Finding the biaxial strain in the (100) plane that gives FeSeS (Pmn2_1) a chosen minimum direct gap

The question is which biaxial strain in the (100) plane gives FeSeS (Pmn2_1) a minimum direct gap of 1.351 eV, with a tolerance of 0.010 eV. Runs with TPSS in VASP settle it. The crystal structures used here come from an earlier relaxation with PBEsol. The setting must come from the list -2.4, -1.2, 0, +1.2 and +2.4 %, as these are the only values at which a run is possible.

The first run, at 0 %, gives 1.209 eV. This value is too low, and one run does not tell us which way to go, so we add a second run at +1.2 %. It gives 1.141 eV. A straight line through the two latest runs meets the target near −2.5 %. The closest setting on offer is −2.4 %. It returns 1.347 eV. The result is close enough to the target of 1.351 eV, so no further run is needed.